The task is to pick out, from 15 crystals of space group P-6m2 that contain tellurium, a crystal whose formation energy is -1.09 eV/atom within 0.05 eV/atom. Each candidate is calculated in turn with PET-OMat-S, using UPET. Here is the volume per atom of each candidate, as known from earlier calculations:

| candidate | volume per atom (Å³) |
|---|---|
| La2ZnP2Te | 33.62 |
| Ca3SiTe | 30.50 |
| Pb6TeSe5 | 38.06 |
| Na2LiCuTe2 | 24.65 |
| Sc2Te2Se | 30.90 |
| Cu6TeC | 14.37 |
| Cu4Te3Se | 19.89 |
| V2SbTe | 21.20 |
| BaSrZr2Te6 | 34.44 |
| Mg4Te3Se | 25.29 |
| La2BeP2Te | 32.12 |
| FeNiTeSe | 17.56 |
| Ca2Ag2TeC | 22.96 |
| Li6TeC | 15.49 |
| Y2MgTe4 | 40.84 |

The choice was guided by earlier results for crystals of space group P-6m2 that contain tellurium, where those with a larger volume per atom mostly had a lower formation energy.

Starting with Ca3SiTe, the result was -0.76 eV/atom. Too high, so the search moved to a larger volume per atom. The next candidate, BaSrZr2Te6 with 34.44 Å³, gave -1.10 eV/atom. That matches the target of -1.09 eV/atom within the tolerance, so this is the crystal I was looking for. It took two runs to find it.